This search looked for the pressure that gave ZnFeCoSi (F-43m) a volume per atom of 11.61 Å³, within 0.03 Å³. The volume per atom was calculated with PET-OMat-S, using UPET. Because runs were possible at 0, 3, 6 and 9 GPa only, the search was restricted to this set of settings.

At 0 GPa, the first calculation gave 12.06 Å³. At this point the value was too high. From physics, pressure lowers the volume per atom. Following this, 3 GPa was run next and gave 11.82 Å³.

A linear estimate based on the last two runs gave about 5.6 GPa. The run at the nearest available setting, 6 GPa, gave 11.61 Å³. This met the target of 11.61 Å³ within the tolerance, so the search was complete.